The search varies the isotropic strain until the energy above the undeformed crystal of CsPbCl3 (cubic perovskite) matches 23 meV/atom within 1 meV/atom, using PBE in the unnamed code. Only the settings -3, -2.4, -1.8, -1.2 and -0.6 % are available for this search.

The search begins at -2.4 %, which yields 15 meV/atom.

The current value is too low. It is known that the energy rises as the crystal is deformed further. This points the search to -3 %, and the run there gives 23 meV/atom.

The value falls within the tolerance of the target, which ends the search.